Tuning the volume per atom of Ge3N4 (P31c) by biaxial strain in the (11-20) plane

The aim is the biaxial strain in the (11-20) plane that brings the volume per atom of Ge3N4 (P31c) to 12.454 Å³ within 0.040 Å³. The calculations use PBEsol in Quantum ESPRESSO. Calculations are available only at -1.5, 0, +1.5 and +3 %.

The calculation at +1.5 %, the starting point, gives 12.704 Å³.

It is known that stretching a crystal usually gives it more volume. As the result was too high, the search moved to 0 % and obtained 12.468 Å³.

This result lies within the tolerance, which ends the search after two runs.